We search 11 crystals of four elements for a minimum direct gap of 0.76 eV, within 0.05 eV, calculating one candidate at a time with rev-vdW-DF2 in CP2K.

Earlier calculations give the volume per atom for every candidate, as shown in the following table.

```
candidate,structure,volume per atom (Å³)
Al4Bi2SbP,Pmm2,29.098
WMoSe2S2,Pm,19.581
Hf2SeSCl4,P4/mmm,30.910
CaMgC2O6,R-3,10.917
RbAuH2S2,Pm,21.149
W2Mo2SeS7,Cm,18.296
CsSnI2Br,P4/mmm,46.413
HgPb4Te4Se,R3m,33.499
PtSn2Se2S4,P-3m1,22.544
K2CuBiCl6,Fm-3m,28.115
ScInAsCl,R3m,29.727
```

Among crystals of four elements, a larger volume per atom has mostly gone with a smaller minimum direct gap in earlier results, and the search uses this as a guide. For the first candidate, CaMgC2O6, the minimum direct gap comes out as 5.43 eV. The result exceeds the target. The next candidate therefore has a larger volume per atom: CsSnI2Br (46.413 Å³), which gives 0.49 eV. Below the target, the search moves to a smaller volume per atom and takes HgPb4Te4Se (33.499 Å³). This gives 0.75 eV. With a result inside the tolerance, this is the crystal sought, found after three runs.